Finding the pressure that gives ZnSnO2 (P4mm) a chosen density

The question here is at which pressure the density of ZnSnO2 (P4mm) reaches 5.40 g/cm³, to within 0.01 g/cm³. We answer it with PBE+D3(BJ) calculations in VASP. We can run calculations at 0, 0.5, 1 and 1.5 GPa and at no other settings.

A first calculation at 0 GPa yields 5.32 g/cm³. So far the result is too low, and we know that pressure raises the density. That points to 0.5 GPa as the next setting. It gives 5.39 g/cm³. This meets the target of 5.40 g/cm³ within the tolerance, so no further runs are needed.